Which strain along [010] under uniaxial stress brings the transverse strain of Ta2WCN2 (Amm2) to a set value

At which strain along [010] under uniaxial stress does Ta2WCN2 (Amm2) have a transverse strain of -0.47 %, within 0.09 %? To find out, we run PET-OMAD-S calculations in UPET 0.3.1 at several settings. Here the available settings are -3, -1.5, +1.5 and +3 %, and results exist for no others.

At -1.5 %, the first run gives a value of 0.43 %.

We know that a crystal that is stretched in one direction usually shrinks across it. With the value so far too high, this tells us to continue with +1.5 %, and that run yields -0.45 %.

The result agrees with -0.47 % to within the tolerance, and no further runs are needed.